# Reaching a target strain normal to the plane in W2Mo2Se7S (Cm) by adjusting the biaxial strain in the (100) plane

For W2Mo2Se7S (Cm), the aim is a strain normal to the plane of 0.30 %, within 0.06 %. The biaxial strain in the (100) plane is varied, and each setting is calculated with PBE+D3(BJ) in the unnamed plane-wave code. Runs can be carried out at -1.5, -0.75, +0.75 and +1.5 %, and at no other setting.

The first setting tried is +0.75 %. It gives -0.29 %. The value so far is too low. It is known that a crystal that is stretched in a plane usually gets thinner across it. The next run therefore uses -1.5 %, which gives 0.60 %. A straight line through the last two runs reaches the target at about -0.74 %. The nearest available setting is -0.75 %, which gives 0.30 %. This lies within the tolerance of the target, and the search ends.